This search concerns TiTaNb2Ru4 (Amm2): which pressure gives a mean nearest-neighbour distance of 2.660 Å, within 0.001 Å? Each run is an r2SCAN calculation in VASP. We can only run the calculations at 0, 2, 4 and 6 GPa.

We start at 0 GPa and get 2.674 Å.

Our value is too high, and pressure usually brings the atoms closer together. The search therefore moves to 4 GPa, where we get 2.661 Å.

With 2.661 Å at 4 GPa, the target is met. In total we needed two runs.